Adjusting biaxial strain in the (0001) plane to reach a target strain normal to the plane in TiSnPb2O6 (R3m)

Goal: find the biaxial strain in the (0001) plane at which the strain normal to the plane of TiSnPb2O6 (R3m) equals 0.692 % to within 0.100 %. Method: PBE calculations in VASP. Only the following settings can be used in a run: -2, -1, +1 and +2 %.

We start at −2 %. The result is 1.331 %. At this point the result is too high. It is known that a crystal that is stretched in a plane usually gets thinner across it. Applying this, the next setting is −1 %, and the run gives 0.637 %. This is within the tolerance, so the search ends. Interpolated between the runs, the setting that gives exactly 0.692 % is about −1.08 %.